A search is made among 11 crystals of the CsCl type for a lattice parameter a of 3.135 Å, within 0.050 Å. One candidate at a time is calculated, with PBE in VASP. For guidance, the already known mean atomic mass of every candidate is tabulated below.

```
candidate,mean atomic mass (u)
SiN,21.0
BP,20.9
CeC,76.1
WSe,131.4
CaTl,122.2
NaB,16.9
TaBr,130.4
RbCd,98.9
OsSb,156.0
YHg,144.7
FeCo,57.4
```

Among crystals of the CsCl type, a higher mean atomic mass has mostly gone with a larger lattice parameter a in earlier results. The choice is guided by this.

A first calculation, for SiN, gives 2.614 Å.

To bring the result up, CeC is calculated next, with a higher mean atomic mass of 76.1 u. It gives 3.104 Å.

This crystal meets the target. The search was completed in two runs.